## A screen of crystals of three elements for a given net spin moment per atom

Which of 11 crystals of three elements has a net spin moment per atom of 0.508 μB, within 0.070 μB? We calculate the net spin moment per atom for one candidate at a time, with r2SCAN in the unnamed code. The atomic positions and cells had been relaxed with PBEsol before these runs. For each candidate, earlier calculations provide the density of states near the Fermi level. The following table collects them.

\begin{tabular}{lrr}
\hline
candidate & structure & DOS within 0.2 eV of the Fermi level (states/eV per atom) \\
\hline
MnCo4Ni3 & P-4m2 & 0.72 \\
Mn2Fe2Co & C2/m & 0.86 \\
Mn2Ni3Pt3 & P4mm & 0.50 \\
Fe4CoPd5 & P4/mmm & 0.63 \\
Al2Co3Cu3 & Fmmm & 0.49 \\
Ti3Cr2N5 & C2/m & 0.26 \\
MnAl2Ni & P4/mmm & 0.55 \\
Fe5Ni4Pt & P4/mmm & 0.60 \\
Fe5CoNi2 & Cmm2 & 0.63 \\
FeCoB2 & Pmn2\_1 & 0.43 \\
Hf2TiSe6 & Immm & 0.36 \\
\hline
\end{tabular}

Among crystals of three elements, a higher density of states near the Fermi level mostly goes with a larger net spin moment per atom. Earlier results show this. It guides our choice.

We begin with MnCo4Ni3 and obtain 1.579 μB. This lies above the target. So we move to a lower density of states near the Fermi level. Mn2Ni3Pt3 has 0.50 states/eV per atom and gives 1.326 μB. Too high. We need a lower density of states near the Fermi level, so we take Hf2TiSe6 (0.36 states/eV per atom). It gives 0.093 μB. Linear estimate puts the density of states near the Fermi level at about 0.41 states/eV per atom, so FeCoB2 (0.43 states/eV per atom) is next. It gives 0.296 μB. A linear estimate through the two most recent results gives a density of states near the Fermi level of about 0.50 states/eV per atom. Of the candidates still available, Al2Co3Cu3 lies nearest at 0.49 states/eV per atom, and its result is 0.436 μB. The search ends here without a match. From the results so far and the rule behind the search, the wanted crystal should have a density of states near the Fermi level between 0.49 states/eV per atom and 0.50 states/eV per atom. No untried candidate falls in that range. The closest result was that of Al2Co3Cu3, at 0.436 μB.